Setting the biaxial strain in the (0001) plane to reach a chosen band gap in Si2Ge3 (R3m)

At which biaxial strain in the (0001) plane does the band gap of Si2Ge3 (R3m) come to 0.253 eV? We accept results within 0.010 eV. The calculations use PBE in Quantum ESPRESSO 7.5. The runs are limited to -2.4, -1.6, -0.8 and 0 %.

We start at 0 %. The result is 0.445 eV.

The search started at one end of the range, and the result was too high. That leaves only the settings on one side. I chose −0.8 % for the next run. The result was 0.395 eV.

The last two runs give a linear estimate of about −3.07 %. The nearest available setting is −2.4 %. It gives 0.247 eV.

This is within the tolerance, and the search is finished.

All the runs described above are listed here in order.

<table>
<tr><th>strain (%)</th><th>band gap (eV)</th></tr>
<tr><td>0</td><td>0.445</td></tr>
<tr><td>−0.8</td><td>0.395</td></tr>
<tr><td>−2.4</td><td>0.247</td></tr>
</table>